At which strain along [100] under uniaxial stress does EuGaO3 (C2/m) reach a transverse strain of 0.30 %, within 0.06 %? I worked this out with PET-OMat-S calculations in UPET. For the setting itself, the options are limited to -1.6, -0.8, +0.8 and +1.6 %.

At +1.6 %, the first result was −0.55 %. With the current value too low, and given that a crystal that is stretched in one direction usually shrinks across it, the sensible next step was +0.8 %. It produced −0.28 %. A straight line through the last two runs reaches the target at about −0.92 %. The nearest setting available is −0.8 %, which gave 0.28 %. This lands close enough to the target of 0.30 %, and the search ended after three runs.